### Which biaxial strain in the (001) plane gives HfSiO4 (I4_1/amd) the band gap we want

At what biaxial strain in the (001) plane does HfSiO4 (I4_1/amd) reach a band gap of 5.129 eV, to within 0.010 eV? I run PBEsol calculations in CP2K to answer that. For the structures, I rely on relaxations done with r2SCAN before the present calculations. Keep in mind that the setup allows 0, +1, +2 and +3 % and nothing else.

My first run is at 0 %. It gives 5.388 eV.

The first run was made at an extreme of the available settings, and the value obtained was too high. Only the settings on one side therefore remain, and +2 % is taken next. It gives 5.216 eV.

From the last two runs, a linear estimate gives about +3.0 %. The nearest available setting is +3 %, and there I get 5.128 eV.

That result is close enough to 5.129 eV, and the search ends after three runs.